Search over the thickness of a film with (100) faces for LiZr (P4/nmm), target work function 3.066 eV, tolerance 0.010 eV. Method r2SCAN, program VASP. Before these calculations, each structure was relaxed with PBEsol. Only the following settings are open for runs: 4.5, 6, 7.5 and 9 Å.

At 7.5 Å the first run gives 3.034 eV. With the value too low and only one run so far, the next run is at 4.5 Å. It gives 3.252 eV.

Target bracketed by 4.5 Å and 7.5 Å. Run at 6 Å gives 3.064 eV. That meets the target 3.066 eV within tolerance. Search stopped after three runs.

Runs, in chronological order:

```
thickness (Å)  work function (eV)
7.5                         3.034
4.5                         3.252
6                           3.064
```